The aim here is to find the biaxial strain in the (100) plane at which HfTaSe4 (P2/m) has an in-plane stress of 3.457 GPa, to within 0.400 GPa. The runs were done with PBE+D3(BJ) in VASP. Calculations are available only at the following settings: -2.4, -1.2, +1.2 and +2.4 %.

A first calculation at +1.2 % yields 1.795 GPa. The value so far is too low. Since more stretching needs more tensile stress, the next setting to try is +2.4 %, which gives 3.419 GPa. That meets the target within the tolerance, which ends the search after two runs.